## The mean nearest-neighbour distance of B2PN (Cm) as a function of strain along [001] under uniaxial stress

For B2PN (Cm), we seek the strain along [001] under uniaxial stress at which the mean nearest-neighbour distance equals 1.608 Å within 0.001 Å, using PBE+D3(BJ) calculations in VASP. For reference, the available settings are -2.4, -1.2, 0, +1.2 and +2.4 %, and no others.

A first run is made at 0 %. The result is 1.611 Å.
So far the result is too high, and stretching a crystal usually moves its atoms apart. The search therefore continues with -2.4 %, and the value becomes 1.605 Å.
A linear estimate from the last two runs puts the target near -1.2 %. The closest setting that can be used is -1.2 %, and it gives 1.608 Å.
With this, the target of 1.608 Å is reached within the tolerance, and no further runs are needed.